**Finding the strain along [1-100] under uniaxial stress that gives ZnSnO3 (R3c) the wanted density**

Using PET-MAD-S 1.6 in UPET, I search for the strain along [1-100] under uniaxial stress at which the density of ZnSnO3 (R3c) equals 6.804 g/cm³, within 0.005 g/cm³. For this question, I am limited to 0, +1.5, +3 and +4.5 %.

I begin at +3 %, which gives 6.772 g/cm³.

My result is too low at this point. Since stretching a crystal usually lowers its density, the next setting should be 0 %. It gives 6.843 g/cm³.

A linear estimate based on the last two runs gives about +1.6 %. Since +1.5 % is the nearest setting available, I run it and find 6.807 g/cm³.

This is within the tolerance, so the search ends here.